The aim is to determine the thickness of a film with (101) faces for which Li2PdH4 (I4/mmm) attains a band gap of 1.59 eV, within a tolerance of 0.05 eV. The calculations are carried out in ABINIT with PBE. Calculations are available only at the following settings: 3.7, 7.4, 11 and 14.7 Å.

At 3.7 Å, the initial calculation yields 2.53 eV. At the extreme setting used first, the value was too high. This leaves only the settings on one side to be tried. The run at 7.4 Å gives 1.99 eV. The last step moved the value in the right direction but not far enough, so the next run is made further on, at 14.7 Å. It gives 1.62 eV. This lies within the tolerance around the target of 1.59 eV, and the search ends after three runs.

Each of the preceding runs appears below, listed in the order of calculation.

| thickness (Å) | band gap (eV) |
|---|---|
| 3.7 | 2.53 |
| 7.4 | 1.99 |
| 14.7 | 1.62 |